# A worked example: strain along [0001] under uniaxial stress and the uniaxial stress of GaInAsN (R3m)

Our question: at what strain along [0001] under uniaxial stress does the uniaxial stress of GaInAsN (R3m) reach 1.916 GPa, within 0.300 GPa? We answer it with PBE calculations in VASP 6.6.1. The available settings are -2, -1, +1 and +2 %. No values in between can be computed here.

We begin with a run at +2 %. It returns 2.694 GPa.

So far the value is too high. Since more stretching needs more tensile stress, the search moves to -1 %. That run gives -1.450 GPa.

Fit a straight line to the last two points. The target falls at roughly +1.4 %. So we run at +1 %, the nearest setting. We get 1.379 GPa.

None of the settings gives a result within the tolerance. The target of 1.916 GPa is bracketed by the neighbours +1 % and +2 %. Of these, +1 % comes closest, with 1.379 GPa. If we join the two results by a straight line, the target sits at about +1.4 %.